# Crystals of space group Pmmm: search by mean nearest-neighbour distance

Target: a mean nearest-neighbour distance of 2.5915 Å ± 0.0300 Å, among 11 crystals of space group Pmmm. Each mean nearest-neighbour distance is calculated individually with r2SCAN in the unnamed code. The mean atomic mass of each candidate is already known:

<table>
<tr><th>candidate</th><th>mean atomic mass (u)</th></tr>
<tr><td>Al4CoNi2Ir</td><td>60</td></tr>
<tr><td>CoCuAgSn</td><td>87</td></tr>
<tr><td>ZrTi3N4</td><td>36</td></tr>
<tr><td>BaCaTiRuO6</td><td>42</td></tr>
<tr><td>TiCu2Mo</td><td>68</td></tr>
<tr><td>IrRuWMo</td><td>143</td></tr>
<tr><td>TiPdSi2</td><td>53</td></tr>
<tr><td>In2CuAg</td><td>100</td></tr>
<tr><td>Ti3NbMn4</td><td>57</td></tr>
<tr><td>Pb4Se3S</td><td>137</td></tr>
<tr><td>BaSrHfSnO6</td><td>62</td></tr>
</table>

Previous results for crystals of space group Pmmm show mean atomic mass and mean nearest-neighbour distance rising together in most cases, with a higher mean atomic mass usually paired with a larger mean nearest-neighbour distance. This guides the selection.

The first candidate is BaSrHfSnO6, with a mean nearest-neighbour distance of 2.2245 Å. Below the target, so the search turns to a higher mean atomic mass. In2CuAg, at 100 u, yields 2.8934 Å. A linear estimate from the last two results points to a mean atomic mass near 83 u. The closest remaining candidate is CoCuAgSn, at 87 u, with a result of 2.6444 Å. Above the target, so the search turns to a lower mean atomic mass. TiCu2Mo, at 68 u, yields 2.5893 Å. This is the crystal the search was looking for.